At which share of Cl replaced by Br does the band gap of BeCl2 (Ibam) hit 5.912 eV, within 0.060 eV? We find out by running r2SCAN+D3(BJ) calculations in VASP 6.6.1. The choice is restricted to the settings we can actually run, which are 0, 25, 50, 75 and 100 %.

We start at 25 % and get 6.653 eV.
That is too high, and one run does not show which way to move, so the second run goes at 0 %. It gives 7.075 eV.
A straight line through the last two runs reaches the target at about 69 %. The nearest available setting is 75 %, which gives 6.136 eV.
A linear estimate from the last two points puts the target near 93 %, so we run the closest setting, 100 %, and get 5.947 eV.
Close enough to the target of 5.912 eV, so we are done after four runs.